## Candidates among point defects in crystals that contain tellurium with a prescribed defect formation energy

Which of 10 point defects in crystals that contain tellurium has a defect formation energy of 1.165 eV, within 0.200 eV? Candidates were calculated one after another with PBE in CP2K 2026.2. Values of the maximum shift of a host atom from earlier calculations are available for all candidates and are collected in the table below.

| candidate | crystal structure | defect | max. shift of a host atom (Å) |
|---|---|---|---|
| GeBiSbTe4 | – | Ge vacancy, sheet, cell of 27 atoms | 0.253 |
| Cd5TeSe4 | R3m | Se vacancy (site 1 of 4), cell of 29 atoms | 0.684 |
| CsRbTeSe4 | Cm | Te-on-Se antisite (site 2 of 2), cell of 28 atoms | 0.140 |
| GaInTeSe | – | Se-on-Te antisite, sheet, cell of 36 atoms | 0.073 |
| SnSb2Te2S2 | – | S-on-Te antisite (next to 3 Sb), sheet, cell of 28 atoms | 0.054 |
| ScTe | P6_3/mmc | Te vacancy (site 2 of 2), cell of 31 atoms | 0.296 |
| SrCaTeS | R3m | S vacancy, cell of 27 atoms | 0.073 |
| W3TeS5 | – | W vacancy (next to 5 S and 1 Te), sheet, cell of 26 atoms | 0.490 |
| Pt2TeSe3 | – | Se vacancy (site 1 of 3), sheet, cell of 23 atoms | 0.308 |
| GeTe | R3m | Te vacancy, cell of 31 atoms | 0.364 |

In earlier results for point defects in crystals that contain tellurium, those with a larger maximum shift of a host atom were mostly found to have a higher defect formation energy, and the candidates were selected accordingly. With the Se-on-Te antisite in GaInTeSe as the first candidate, the defect formation energy is -0.601 eV. With the value below the target, we turned to the Ge vacancy in GeBiSbTe4, whose maximum shift of a host atom is larger at 0.253 Å, giving 1.611 eV. With the value above the target, we turned to the Te-on-Se antisite in CsRbTeSe4, whose maximum shift of a host atom is smaller at 0.140 Å, giving 0.202 eV. With the results in hand and the search rule applied, the wanted crystal is expected to have a maximum shift of a host atom between 0.140 Å and 0.253 Å. Among the candidates not yet tried, none lies in that range, and the search therefore ends here. The closest value was found for the Ge vacancy in GeBiSbTe4, namely 1.611 eV.